The aim is to identify, among 8 crystals that contain silicon, one with a minimum direct gap of 4.9 eV (within 0.2 eV), calculating candidates one after another with G0W0@PBEsol in VASP 6.6.1. For every crystal, the structure entering these calculations had first been relaxed with PBEsol.

Below, the candidates are listed together with their mean atomic mass, which is known beforehand.

```
candidate  structure  mean atomic mass (u)
SiGe              Cm                    50
HfSi2GeO8       Cmm2                    36
SiO2        I4_1/amd                    20
SiGe          P2_1/m                    50
TiSi3Ge4       P-43m                    53
CdSiCS          P3m1                    46
Si2Ge          P-3m1                    43
SiGe2           Imm2                    58
```

Earlier results for crystals that contain silicon show that those with a higher mean atomic mass mostly have a smaller minimum direct gap. This trend guided the choice of candidates. Calculation starts with CdSiCS, which gives 1.7 eV. Since the value falls short, a candidate with a lower mean atomic mass comes next. That is Si2Ge (43 u), which gives 1.7 eV. Below target. Next is HfSi2GeO8, chosen for its lower mean atomic mass (36 u), with the result 4.9 eV. Because this result lies within the tolerance, this crystal is the one sought, identified after three runs.